This search runs through 8 crystals of space group P-3m1 that contain oxygen one by one. It stops at a volume per atom of 14.252 Å³, within 0.200 Å³. All calculations use PET-OMat-S in UPET.

Each candidate's mean atomic mass is listed below. No calculation is needed for it.

| candidate | mean atomic mass (u) |
|---|---|
| Ba3Nb2ZnO9 | 54 |
| Ti4In2BO | 56 |
| Hf4In2BO | 121 |
| SrLa2Sn3O9 | 58 |
| GaInCu2O4 | 47 |
| Li4ZnFeO4 | 21 |
| Cr2MoO9 | 29 |
| Zr4In2BO | 78 |

Among crystals of space group P-3m1 that contain oxygen, a higher mean atomic mass mostly goes with a larger volume per atom. Earlier results show this. The choice of candidate follows it.

The opening candidate, Li4ZnFeO4, yields 9.030 Å³.

The result is too low. Next is Zr4In2BO, with a higher mean atomic mass (78 u). It gives 18.910 Å³.

Fitting a straight line to the last two points gives a mean atomic mass of about 51 u. Ba3Nb2ZnO9, at 54 u, is the nearest match left. It yields 14.353 Å³.

Ba3Nb2ZnO9 gives 14.353 Å³. This meets the target, after three runs.